The question is: what biaxial strain in the (0001) plane brings the band gap of Mo2TeSe3 (P3m1) to 0.539 eV, to within 0.005 eV? The calculations use LDA in FLEUR MaX-R8.1. Before these calculations, the structures had been relaxed with PBE+D3(BJ), which is a different method. For this question, the set of allowed settings is fixed: -1.6, -0.8, 0, +0.8 and +1.6 %.

We start at 0 %. The result is 0.529 eV. The value is below the target. With only one run we cannot tell which way to move, so we try +0.8 %. The result is 0.510 eV.

That step was in the wrong direction. A run at -0.8 %, on the other side, gives 0.553 eV. The search ends without a match. The target of 0.539 eV lies between the results for the neighbouring settings -0.8 % and 0 %, but neither result is within the tolerance. The closer of the two is 0 %, with 0.529 eV. A straight line between the two results reaches the target at about -0.33 %.